## Finding the share of Zr replaced by Ta that gives ZrB2 (P6/mmm) a set longitudinal speed of sound

We sought the share of Zr replaced by Ta at which the longitudinal speed of sound of ZrB2 (P6/mmm) reached 8.53 km/s to within 0.10 km/s, using PBEsol calculations in VASP. Only the settings 0, 33.3, 66.7 and 100 % were accessible to the calculations.

We started at 66.7 %, which gave 7.66 km/s. The value was below the target, and the direction was not yet known, so we tried 0 % next. This gave 9.61 km/s. A straight line through the last two runs reached the target at about 37 %. The nearest available setting was 33.3 %, which gave 8.46 km/s. It was within the tolerance, so the search stopped there.